Finding the share of Te replaced by Se that sets the Young's modulus of SnTe (rock salt)

At which share of Te replaced by Se does the Young's modulus of SnTe (rock salt) reach 57.67 GPa, within 0.80 GPa? We answer this with PET-MAD-S 1.6 calculations in UPET. Calculations exist for 0, 25, 50, 75 and 100 % and for no other settings.

We start at 25 %. The result is 54.18 GPa. The result is below the target. A single run cannot tell the direction, so the next one is at 75 %. It gives 60.95 GPa.

A linear estimate from the last two runs points to about 51 %. We run the nearest setting, 50 %, and get 57.54 GPa. The result meets the tolerance. We stop here.